# Crystals that contain palladium: picking a crystal with the desired formation energy

The target is a formation energy of −0.3288 eV/atom, with a tolerance of 0.0300 eV/atom, among 11 crystals that contain palladium. Each candidate is calculated separately with MACE-MPA-0 in MACE 0.3.16.

Earlier calculations give the volume per atom for every candidate, listed below.

```
candidate    structure  volume per atom (Å³)
PdCu3N           Pm-3m                 11.62
Li2Pd3SN8         R-3m                 10.54
Ni4Pd             R-3m                 11.98
HgPd3C           Pm-3m                 14.54
PdIr3SiGe3          Pm                 15.70
NiAuPd2Ge2       P-6m2                 15.32
Co3PdSi3Ge          Pm                 12.79
PdRuGe        P6_3/mmc                 14.25
Co3Pd             C2/m                 12.21
LaPd3       Cu3Au type                 19.20
Ni3PdSi4            R3                 11.94
```

The choice follows a trend seen in earlier results for crystals that contain palladium: those with a larger volume per atom mostly have a lower formation energy.

The search begins with HgPd3C, which gives 0.2036 eV/atom.

The result is above the target, so I moved to a crystal with a larger volume per atom, namely LaPd3 at 19.20 Å³. It gives −0.8072 eV/atom.

The last result lies below the target. Going to a smaller volume per atom, the choice is PdIr3SiGe3 with 15.70 Å³, giving −0.4512 eV/atom.

To bring the value up, the next candidate has a smaller volume per atom: NiAuPd2Ge2 (15.32 Å³). The result is −0.1807 eV/atom.

The closest we got was −0.4512 eV/atom for PdIr3SiGe3. Based on the computed values and the rule the search followed, the volume per atom we are looking for should lie between 15.32 Å³ and 15.70 Å³. There is no untried candidate in that range, so the search stops here.